The task is to locate the biaxial strain in the (0001) plane at which AlGa2N3 (P3m1) reaches a band gap of 3.532 eV, with a tolerance of 0.007 eV. Calculations were done with GLLB-SC in GPAW 26.7.0. The crystal structures had been relaxed with PBE before these calculations. Runs are available only at 0, +0.5, +1 and +1.5 %.

A first calculation at 0 % returns 3.586 eV.

Too high at the extreme setting means every candidate left lies on one side of it. The next run uses +0.5 % and returns 3.554 eV.

Drawing a straight line through the last two results puts the target near +0.84 %. At +1 %, the nearest setting available, the result is 3.517 eV.

Result of the search: no setting found. The target, 3.532 eV, falls between the values for the neighbouring settings +0.5 % and +1 %, and neither is close enough. +1 % is nearer, at 3.517 eV. Interpolating linearly, the target would be reached at about +0.80 %.